# Finding the strain along [100] under uniaxial stress at which FeNi (P4/mmm) has the required volume per atom

This section looks for the strain along [100] under uniaxial stress at which the volume per atom of FeNi (P4/mmm) is 11.28 Å³, within 0.02 Å³. All runs use MACE-MPA-0 in MACE. Calculations can be carried out only at the following settings: -3, -1.5, 0, +1.5 and +3 %.

A first run at 0 % yields 11.38 Å³. Physically, stretching a crystal usually gives it more volume. The value so far being too high, the next run uses −3 % and produces 11.20 Å³. The last two runs, joined by a straight line, put the target near −1.7 %. −1.5 % is the closest available setting and gives 11.29 Å³. This is within the tolerance of the target, and the search ends.